Among 12 crystals that contain indium, one with an effective electron mass of 0.55 mₑ, within 0.02 mₑ, is sought. Calculations use optB88-vdW in VASP 6.6.1, for one candidate at a time. Before these calculations, the structures were relaxed with a different method, PBEsol.

Earlier calculations provide the minimum direct gap for each candidate, as listed in the table.

```
candidate,minimum direct gap (eV)
Ga2InBiO6 (R3),2.582
AlGa2InO6 (R3),2.994
ScInO3 (R3c),2.938
LiInPI (R3m),1.042
Al5In3Sb8 (Cm),0.660
In2Te5 (I4/m),0.794
AlIn3P4 (P-43m),1.183
ScInN2 (C2/m),1.502
ScInSi2O7 (C2),3.664
NaInPI (R3m),1.166
Al5InAs6 (Pmm2),1.308
InF3 (R-3c),4.378
```

Among crystals that contain indium, earlier results link a larger minimum direct gap to a larger effective electron mass in most cases. This guides the search.

We start with NaInPI. The calculated effective electron mass is 0.37 mₑ. Since the result is too low, Ga2InBiO6 comes next. Its minimum direct gap of 2.582 eV is larger. The calculation gives 0.43 mₑ. This lies below the target. We therefore try ScInSi2O7, whose minimum direct gap is larger, at 3.664 eV. Its result is 0.54 mₑ. This is the crystal that was sought.